To find the strain along [100] under uniaxial stress that gives LiMnRhO4 (Imma) a band gap of 0.20 eV within 0.01 eV, I ran a series of PBEsol calculations with VASP. Only a fixed set of settings could be run, namely -2, -1, 0, +1 and +2 %.

My first calculation was made at −1 % and gave 0.22 eV. Too high a value and no indication of direction led to a second run, at +1 %, which yielded 0.30 eV.

The last step went the wrong way, so I moved to −2 %, on the other side, which gave 0.17 eV. The search ended without a match. The target of 0.20 eV falls between the results for the neighbouring settings −2 % and −1 %, but both lie outside the tolerance. I report −1 % as the closest, at 0.22 eV, and linear interpolation places the target near −1.4 %.

All of the calculations discussed above are summarised in the following table in order of execution.

```
strain (%)  band gap (eV)
−1                   0.22
1                    0.30
−2                   0.17
```